The aim here is to find the strain along [001] under uniaxial stress at which Si2GeO6 (C222) has a volume per atom of 14.96 Å³, within 0.01 Å³, using rigid-ion Morse calculations in LAMMPS. Calculations can be carried out only at -1.5, 0, +1.5 and +3 %, so any answer is restricted to these settings.

A first calculation at 0 % returns 14.89 Å³. Because stretching a crystal usually gives it more volume and the current value is too low, the workflow selects +3 % as the next setting. It returns 14.96 Å³. This meets the target of 14.96 Å³ within the tolerance, which concludes the search.